We look for the strain along [001] under uniaxial stress at which the volume per atom of HfTi3Si4 (Pm) equals 15.466 Å³, allowing a tolerance of 0.010 Å³. The answer comes from calculations with MACE-MPA-0 in MACE. For this question, results exist at -2.4, -1.2, 0, +1.2 and +2.4 % only.

At 0 %, the starting point, the result is 15.393 Å³.

Because stretching a crystal usually gives it more volume, a result that is too low tells us which side to search on. The next run uses +1.2 % and gives 15.467 Å³. With 15.467 Å³ at +1.2 %, the target is met, and we stop after two runs.